The question here is which share of Zn replaced by Fe sets the lattice parameter c of MgZn5O6 (Cm) to 7.7828 Å, within 0.0030 Å, and we answer it with SevenNet-l3i5 calculations in SevenNet. Only the settings 0, 6.67, 10 and 20 % are open to calculation.

Our first run uses 20 % and returns 7.8221 Å. A first result above the target at the outermost setting leaves only one direction open. The search therefore turns to 10 % and finds 7.7827 Å. This lies within the tolerance of the target, so the search ends. Between the runs, the value of exactly 7.7828 Å corresponds to about 10.03 %.